### Tuning the minimum direct gap of TiSi2GeO8 (P-1): a search over pressure

This entry records a search for the pressure that brings the minimum direct gap of TiSi2GeO8 (P-1) to 3.891 eV, with a tolerance of 0.005 eV. Each run uses GLLB-SC in GPAW. Before these calculations, the structures had been relaxed using r2SCAN. The settings open to calculation are limited to 0, 4, 8, 12 and 16 GPa.

The initial calculation, at 0 GPa, returns 3.867 eV.

With the first result too low at an end of the range, only one side of the settings was left to try. Setting 4 GPa came next and yielded 3.890 eV.

That is close enough to the target of 3.891 eV, and the search stops after two runs.